# Adjusting the mean nearest-neighbour distance of Li6Br3N (Fm-3m) by pressure

For Li6Br3N (Fm-3m), the task is to locate the pressure that gives a mean nearest-neighbour distance of 2.058 Å, with a tolerance of 0.009 Å. The runs are done with PBEsol in VASP. The calculations can only be run at the following settings: 0, 4, 8, 12 and 16 GPa.

We start at 0 GPa and obtain 2.210 Å. Our current result is too high. We know from physics that pressure usually brings the atoms closer together. This points to 8 GPa as the next setting, and the calculation gives 2.099 Å.

Drawing a straight line through the last two results, we expect the target near 11.0 GPa. We run the closest available setting, 12 GPa, and obtain 2.063 Å. This result is close enough to the target of 2.058 Å, and the search stops after three runs.